## Adjustment of biaxial strain in the (10-10) plane to obtain a prescribed band gap for Ba2NaLiAs2 (P-62m)

It is to be determined at which biaxial strain in the (10-10) plane the band gap of Ba2NaLiAs2 (P-62m) reaches 0.729 eV, within 0.010 eV. This is answered by calculations with PBE in GPAW. Calculations can be performed only at -3, -1.5, 0, +1.5 and +3 %.

At 0 %, a value of 0.685 eV is obtained in the first run.

Because a single run gives no indication of how the setting should be changed to raise the value, a second run is performed at +3 %. The result is 0.761 eV.

The last two runs are joined by a straight line, which meets the target at roughly +1.7 %. A run at +1.5 %, the nearest available setting, yields 0.730 eV.

This result is accepted as within the tolerance, and the search is concluded.